Determination of the biaxial strain in the (010) plane that yields a prescribed volume per atom in Al4W (Cm)

For Al4W (Cm), the biaxial strain in the (010) plane giving a volume per atom of 16.32 Å³ within 0.02 Å³ is searched for, using PBE as implemented in VASP 6.6.1. The settings considered here are restricted to -1, -0.5, 0, +0.5 and +1 %.

An initial run is made at 0 % and results in 16.19 Å³. It is known that stretching a crystal usually gives it more volume. With the current value too low, the calculation was therefore repeated at +1 %, which yielded 16.43 Å³. A straight line through the last two runs reaches the target at about +0.54 %. The nearest available setting, +0.5 %, gives 16.31 Å³. This lies within the tolerance, and the search was concluded after three runs.